In this section I try to find which of 12 films with (010) faces that contain chlorine has an electron affinity of 1.318 eV to within 0.200 eV, calculating the electron affinity of one candidate after another with PBEsol in GPAW 26.7.0. Earlier calculations provide the mean nearest-neighbour distance of all the candidates, and these values are collected in the following table.

| candidate | crystal structure | film | mean nearest-neighbour distance (Å) |
|---|---|---|---|
| Rb2K3Cl5(010) | C2/m | 8.0 Å | 3.216 |
| Na2CdCl4(010) | Pbam | 11.8 Å | 2.624 |
| CaCl2(010) | Pnnm | 16.0 Å | 2.689 |
| BaCl2(010) | Pnma | 7.0 Å | 2.990 |
| Sr2ICl3(010) | – | 13 Å, I at the surface | 2.907 |
| TlBiCl4(010) | Cmmm | 10.1 Å | 2.771 |
| Bi4PClO4(010) | C2/m | 7.7 Å | 2.272 |
| Sr2BrCl3(010) | – | 13 Å, Br at the surface | 2.868 |
| SrCl2(010) | – | 13 Å, Cl at the surface | 2.833 |
| Si3GeCl(010) | – | 13 Å, H-capped, Cl at the surface | 2.259 |
| KNa2Cl3(010) | Immm | 14.8 Å | 2.832 |
| SiGe3Cl(010) | – | 13 Å, H-capped, Cl at the surface | 2.308 |

Among films with (010) faces that contain chlorine, previous results suggest that when the mean nearest-neighbour distance is larger, the electron affinity is mostly smaller, so this relation was used to select candidates.

I started with CaCl2(010), and its electron affinity comes out as 2.603 eV. The value is above the target, so the search moves to a candidate with a larger mean nearest-neighbour distance. This is BaCl2(010), whose mean nearest-neighbour distance is 2.990 Å, and it gives 1.896 eV. Because the last result is too high, Rb2K3Cl5(010) was taken next, as its mean nearest-neighbour distance of 3.216 Å is larger, and the calculation gives 1.245 eV. That is within the tolerance, which identifies this crystal as the one being searched for.